Target volume per atom across crystals that contain niobium

Among 10 crystals that contain niobium, one with a volume per atom of 28.1 Å³, within 0.5 Å³, is sought. Each candidate gets a separate PBE calculation in VASP 6.6.1. The mean atomic mass is already known for every candidate:

| candidate | structure | mean atomic mass (u) |
|---|---|---|
| NbAl2 | P4/mmm | 49 |
| Zr2Nb | cubic Laves | 92 |
| NbSiO4 | F-43m | 31 |
| Nb2SiN | P6/mmm | 57 |
| Nb3Si2 | P-3m1 | 67 |
| NbSi | rock salt | 60 |
| NbMoTe4 | P1 | 117 |
| NbSiN3 | Cm | 33 |
| NbPO4 | F-43m | 31 |
| La2NbO5 | I4/m | 56 |

Within crystals that contain niobium, earlier results indicate that the volume per atom is mostly larger where the mean atomic mass is higher. This guides which candidate comes next. Candidate one is La2NbO5, at 15.8 Å³. The value falls short of the target, which points to a higher mean atomic mass. NbMoTe4, with 117 u, gives 28.1 Å³. With this result, the crystal sought is found after two runs.